We search 11 crystals that contain potassium for a formation energy of -1.27 eV/atom, within 0.10 eV/atom. Candidates are calculated one by one with PBE in the unnamed plane-wave code.

Earlier calculations give the mean nearest-neighbour distance of each candidate:

```json
[
  {"candidate": "KMnP2S7 (C2)", "mean nearest-neighbour distance (Å)": 2.19},
  {"candidate": "K4CrPtF12 (R-3m)", "mean nearest-neighbour distance (Å)": 2.14},
  {"candidate": "K3MoBr6 (Fm-3m)", "mean nearest-neighbour distance (Å)": 2.94},
  {"candidate": "KTaO3 (Cmcm)", "mean nearest-neighbour distance (Å)": 2.04},
  {"candidate": "K6BiAs (P4/mmm)", "mean nearest-neighbour distance (Å)": 3.64},
  {"candidate": "K2NaAlAs2 (Ibam)", "mean nearest-neighbour distance (Å)": 2.89},
  {"candidate": "KNaSn7 (P3m1)", "mean nearest-neighbour distance (Å)": 3.19},
  {"candidate": "KLaNb2O6 (P4/mmm)", "mean nearest-neighbour distance (Å)": 2.18},
  {"candidate": "KBa4P3O (I4/mcm)", "mean nearest-neighbour distance (Å)": 2.68},
  {"candidate": "KBa3Ru2O9 (P6_3/mmc)", "mean nearest-neighbour distance (Å)": 2.14},
  {"candidate": "K2MgFeF6 (C2/m)", "mean nearest-neighbour distance (Å)": 2.19}
]
```

For crystals that contain potassium, earlier results show that a larger mean nearest-neighbour distance mostly goes with a higher formation energy. This guides the choice. The first calculation, for K2NaAlAs2, gives a formation energy of -0.58 eV/atom. The result exceeds the target, so a smaller mean nearest-neighbour distance is needed. KBa4P3O has 2.68 Å and gives -1.31 eV/atom. The target was -1.27 eV/atom, and this crystal meets it. We stop after two runs.